For AlGa5As2P4 (Cm), the task is to tune the biaxial strain in the (100) plane until the band gap is 1.37 eV to within 0.02 eV. The calculations were done with PBE+D3(BJ) in CP2K. The atomic positions and cells were relaxed with PBEsol first, and the calculations here were run on those structures. Keep in mind that runs are only possible at -4.5, -3, -1.5 and 0 %, so the answer has to be one of those settings.

At −1.5 %, the first calculation comes out at 1.30 eV. That's too low, and from one run there's no telling which way to go, so the second run is at 0 %. It gives 1.36 eV. This one is inside the tolerance, which ends the search.